# Na2Cu4S3 (C2/m): adjusting biaxial strain in the (010) plane to reach a set strain normal to the plane

At what biaxial strain in the (010) plane does Na2Cu4S3 (C2/m) have a strain normal to the plane of 0.84 %, within 0.20 %? SevenNet-0 runs in SevenNet are used to find out. Runs are possible only at -2.4, -1.2, +1.2 and +2.4 %.

At +1.2 %, the first result is -0.79 %. So far the result is too low, and a crystal that is stretched in a plane usually gets thinner across it. That points to -2.4 %, which gives 1.83 %. A straight line through the last two runs reaches the target near -1.0 %. The nearest available setting is -1.2 %, which gives 0.90 %. This lies within the tolerance. Done in three runs.